# Finding a target maximum zone-centre phonon frequency without LO shift among crystals of space group R3m

We search 11 crystals of space group R3m for a maximum zone-centre phonon frequency without LO shift of 570.8 cm⁻¹ within 20.0 cm⁻¹, running MACE-MPA-0 in MACE on one candidate after another. We already know the bulk modulus of each candidate from earlier calculations, listed here.

| candidate | bulk modulus (GPa) |
|---|---|
| Ga5As2P3 | 75.66 |
| Ti2Si3C5 | 185.76 |
| AlInP2 | 84.33 |
| Al4AsP2N | 96.03 |
| ZrHfSn2O6 | 115.81 |
| TaSi7C8 | 206.13 |
| BaHfS2 | 50.23 |
| Mg2PCl | 30.76 |
| Al6GaAs6P | 84.32 |
| Nb2Si3C5 | 186.31 |
| CdSnP2 | 53.06 |

Among crystals of space group R3m, those with a higher bulk modulus mostly have a higher maximum zone-centre phonon frequency without LO shift, according to earlier results. We use this to choose the next candidate.

1. Starting with TaSi7C8, we obtain 860.5 cm⁻¹.
2. To bring the value down, we pick a crystal with a lower bulk modulus, Al4AsP2N at 96.03 GPa. It gives 661.4 cm⁻¹.
3. A straight line through the last two results puts the target at a bulk modulus of about 45.93 GPa. The closest remaining candidate is BaHfS2, at 50.23 GPa, and it gives 324.7 cm⁻¹.
4. The linear estimate from the last two results points to a bulk modulus near 83.71 GPa. We take Al6GaAs6P (84.32 GPa), the nearest of those left, and get 378.0 cm⁻¹.
5. To raise the value, we pick a crystal with a higher bulk modulus, AlInP2 at 84.33 GPa. It gives 408.5 cm⁻¹.

The search ends without a match. The results so far and the search rule put the wanted crystal at a bulk modulus between 84.33 GPa and 96.03 GPa, but no untried candidate falls in that range. The closest result belongs to Al4AsP2N, at 661.4 cm⁻¹.